Runs with PBE in VASP search for the biaxial strain in the (0001) plane that brings the density of La2VMoN4 (P-6m2) to 7.798 g/cm³, within 0.010 g/cm³. Runs are possible only at 0, +1, +2 and +3 %.

A first calculation at 0 % returns 7.962 g/cm³. Because stretching a crystal usually lowers its density, a value that is too high calls for a move toward +2 %. There the result is 7.792 g/cm³. Close enough to 7.798 g/cm³. The search stops after two runs.